## Which of the films with (311) faces comes closest to the wanted surface energy

Which of 15 films with (311) faces has a surface energy of 1.149 J/m², within 0.090 J/m²? The surface energy is calculated with PBEsol in VASP, one candidate at a time. Earlier calculations provide the following mean nearest-neighbour distance for the candidates.

```
candidate   crystal structure    film  mean nearest-neighbour distance (Å)
Ni(311)                   fcc   9.4 Å                                 2.39
Al(311)                   fcc   6.1 Å                                 2.80
La(311)                   fcc  10.8 Å                                 3.51
Co(311)                   fcc  10.4 Å                                 2.39
CoSi2(311)           fluorite   6.4 Å                                 2.28
Al2Pd(311)       antifluorite   5.3 Å                                 2.47
Sr(311)                   bcc   8.0 Å                                 3.96
Cu(311)                   fcc  10.7 Å                                 2.47
Li2Te(311)       antifluorite  11.8 Å                                 2.67
Mg(311)                   fcc   5.4 Å                                 3.05
NiSi2(311)           fluorite   8.1 Å                                 2.29
NiCu2(311)           fluorite  11.4 Å                                 2.31
Au(311)                   fcc  11.1 Å                                 2.81
Na2Te(311)       antifluorite   8.7 Å                                 2.93
Pd(311)                   fcc  10.5 Å                                 2.68
```

The choice is guided by earlier results for films with (311) faces. In these, a larger mean nearest-neighbour distance mostly accompanies a lower surface energy.

The calculation for Pd(311), the first candidate, yields 1.951 J/m².

The result exceeds the target. The next candidate should have a larger mean nearest-neighbour distance, and Mg(311), at 3.05 Å, is chosen. It yields 0.800 J/m².

A linear estimate places the target at a mean nearest-neighbour distance of about 2.94 Å. Among those not yet calculated, Na2Te(311) comes closest with 2.93 Å. It yields 0.471 J/m².

The result for Na2Te(311) moved away from the target, against the rule of thumb. The mean nearest-neighbour distance is evidently not all that counts. The search continues. To raise the value, a candidate with a smaller mean nearest-neighbour distance is taken: Al(311), at 2.80 Å. The result is 1.117 J/m².

This crystal fulfils the condition. The search ends after four runs.